### Searching crystals of space group Pm for a target mean nearest-neighbour distance

Among 11 crystals of space group Pm, we look for one with a mean nearest-neighbour distance of 1.91 Å within 0.02 Å. LDA calculations in Quantum ESPRESSO handle one candidate after the other. Below, we list the mean atomic mass that is already known for each candidate.

| candidate | mean atomic mass (u) |
|---|---|
| ZrTi3O8 | 30.23 |
| AlIn7As2P6 | 72.90 |
| TaNbV2O8 | 41.98 |
| GaAl3N4 | 25.84 |
| SiGePb2O8 | 53.59 |
| In7BAs2P6 | 71.89 |
| NiPdSiGe | 66.46 |
| ZrHfTi2O8 | 41.12 |
| ZrHfTi2Si4 | 59.72 |
| NiPtSiGe | 88.62 |
| NiPt2IrSi4 | 94.18 |

Earlier results for crystals of space group Pm show that those with a higher mean atomic mass mostly have a larger mean nearest-neighbour distance. This guides the choice among the candidates.

ZrTi3O8 comes first and gives a mean nearest-neighbour distance of 1.84 Å. That is too low, so the next candidate has a higher mean atomic mass: ZrHfTi2O8, at 41.12 u. It gives 1.87 Å. The last two results, joined by a straight line, point to a mean atomic mass of about 55.64 u. Of the candidates left, SiGePb2O8 lies closest with 53.59 u. It gives 1.91 Å. With this result inside the tolerance, the search is complete.